## Which share of Al replaced by Ta brings AlB2 (P6/mmm) to the desired density

For AlB2 (P6/mmm), the aim was to find the share of Al replaced by Ta at which the density reaches 6.0 g/cm³, to within 0.5 g/cm³. The calculations were made with PBE in ABINIT 10.8.3. The calculations can only be carried out at 0, 33.3, 66.7 and 100 %, so the answer is limited to these settings.

The starting point was 0 %, where the result was 3.1 g/cm³. 33.3 % was tried next, because the first run, made at the end of the range of settings, gave a value that was too low and left candidates on one side only. It gave 6.2 g/cm³. With this result the target is met within the tolerance, after two runs. An interpolation between the runs puts the setting for exactly 6.0 g/cm³ at about 31.2 %.